# Finding the strain along [1-100] under uniaxial stress that gives SiO2 (P6_222) the desired volume per atom

Calculations with BKS in LAMMPS were used to determine at which strain along [1-100] under uniaxial stress the volume per atom of SiO2 (P6_222) comes to 13.810 Å³, within 0.005 Å³. Runs are available at -0.75, 0, +0.75 and +1.5 % and at no other settings, which means the setting in question can only be one of these.

The first run, at −0.75 %, gives 13.781 Å³. It is known that stretching a crystal usually gives it more volume. With the current value too low, this pointed the search toward 0 %, and the run there gave 13.813 Å³. The run at 0 %, with 13.813 Å³, meets the target of 13.810 Å³, and the search ends after two runs.